Which biaxial strain in the (0001) plane gives ZrSn3Se4S4 (P3m1) a density of 4.97 g/cm³, within 0.01 g/cm³? Calculations with PET-MAD-S 1.6+D3(BJ), carried out in UPET, settle this. No settings other than -1.2, 0, +1.2 and +2.4 % can be run.

A first run at 0 % gives 5.06 g/cm³. The value so far is too high. It is known that stretching a crystal usually lowers its density. The next run therefore uses +2.4 %, which gives 4.90 g/cm³. Fitting a straight line through the last two runs suggests about +1.4 %. At +1.2 %, the nearest available setting, the value is 4.97 g/cm³. This meets the target of 4.97 g/cm³ within the tolerance. Three runs were needed in total.